Locating a target Debye temperature among crystals of space group Pm

Among 10 crystals of space group Pm, one with a Debye temperature of 499.1 K, within 6.0 K, is sought. The Debye temperature is calculated for one candidate after another with MACE-MPA-0 in MACE. The table below gives the mean atomic mass, which is known beforehand for each candidate.

```
candidate    mean atomic mass (u)
Co10Ag3Pd                   72.81
ZrNi3Si3Ge                  53.02
Ni3RuSi2Ge2                 59.82
Pt2Ru2Si3Ge                 93.65
Al2GaInP2N2                 41.06
Pt7IrSi8                   111.40
HfTi2TaO8                   48.60
Ti4CoNi3Si4                 44.90
Co10AgPd3                   72.60
Co3Pd3Si2Ge                 69.43
```

It is known from earlier results for crystals of space group Pm that the Debye temperature is mostly lower when the mean atomic mass is higher. The search is directed accordingly. Pt2Ru2Si3Ge is calculated first and yields 344.7 K. The result falls short of the target, and a candidate with a lower mean atomic mass is therefore chosen, namely Ti4CoNi3Si4 (44.90 u). It yields 542.8 K. The last two results, joined by a straight line, suggest a mean atomic mass of about 55.65 u. Among those left, ZrNi3Si3Ge (53.02 u) is closest, and it gives 368.8 K. A straight line through the last two results places the target at a mean atomic mass of about 46.94 u. Of the remaining candidates, HfTi2TaO8 comes nearest (48.60 u) and gives 495.7 K. The target is met by this crystal, so no further candidates are examined.